## Crystals of space group Pm-3m: picking one by its elastic constant C11

Our task is to find, among 14 crystals of space group Pm-3m, a crystal with an elastic constant C11 of 264 GPa, within 20 GPa. Each candidate gets its own PBE calculation in VASP 6.6.1.

Here is the volume per atom for each candidate, taken from earlier calculations.

```
candidate  volume per atom (Å³)
Sr3CdF8                  16.023
MgNi3C                   11.146
Ti3InN4                  10.536
Mg4N                     17.180
Mn3GaC                   11.053
CeB6                      9.966
SrB6                     10.574
Mn4P                     16.061
CaB6                     10.195
Ba3CaBr8                 36.898
ScRh3B                   13.978
La3InSi                  36.997
BaCa3S                   39.087
BaB6                     11.188
```

For crystals of space group Pm-3m, earlier results tell us something useful: when the volume per atom is larger, the elastic constant C11 is mostly lower. So we let the volume per atom steer the search. First up is Sr3CdF8. It comes out at 125 GPa. That lands too low. We choose CaB6, which has a smaller volume per atom of 10.195 Å³, and get 430 GPa. The linear estimate from our last two results points to a volume per atom of about 13.367 Å³. We take ScRh3B, nearest at 13.978 Å³, and get 391 GPa. The target is 264 GPa, and the results plus the guiding rule place the wanted volume per atom somewhere between 13.978 Å³ and 16.023 Å³. When we check the candidates we have not run yet, none of them has a volume per atom in that band. The search therefore ends here, with ScRh3B closest at 391 GPa.